The aim is to find the strain along [001] under uniaxial stress at which Zn2SeS (P-4m2) has a volume per atom of 21.940 Å³, to within 0.010 Å³. Each trial setting is calculated with PET-OMat-S using UPET. Runs are available at -1.2, 0, +1.2 and +2.4 % and at no other settings.

At -1.2 %, the starting point, the calculation yields 21.794 Å³. The value obtained so far is too low. Since stretching a crystal usually gives it more volume, the next run uses 0 %, which gives 21.871 Å³. At +1.2 %, the available setting closest to the linear estimate of +1.1 % from the last two runs, the result is 21.945 Å³. That meets the target: at +1.2 % the result is 21.945 Å³, found after three runs.

Below is a summary of all runs described in this section, in the order in which they were carried out.

```json
[
  {"strain (%)": -1.2, "volume per atom (Å³)": 21.794},
  {"strain (%)": 0, "volume per atom (Å³)": 21.871},
  {"strain (%)": 1.2, "volume per atom (Å³)": 21.945}
]
```